**Searching among crystals that contain sulfur for a target formation energy**

To find which of 8 crystals that contain sulfur reaches a formation energy of -3.1818 eV/atom within 0.0700 eV/atom, the candidates are calculated one by one with r2SCAN in the unnamed code. The following table gives the known mean atomic mass of every candidate.

```
candidate,mean atomic mass (u)
BaTiS3 (P4mm),56.28
Zn3HgS4 (P3m1),65.62
Lu4SeS3 (Pm-3m),109.38
BaTi2PbS6 (P4/mmm),63.26
CaTiS3 (I4/mcm),36.83
IrS2 (rutile),85.45
Ca2Ti2S3O3 (Fmm2),32.01
Ca2Ti2SO5 (Fmm2),28.79
```

Earlier results for crystals that contain sulfur show that those with a higher mean atomic mass mostly have a higher formation energy. This guides the choice among the candidates.

Starting with Ca2Ti2S3O3, the calculation gives -2.5703 eV/atom. To bring the value down, the next candidate is Ca2Ti2SO5, whose mean atomic mass is lower at 28.79 u. The result is -3.1460 eV/atom. Here the tolerance is met, and this crystal is the one that was looked for.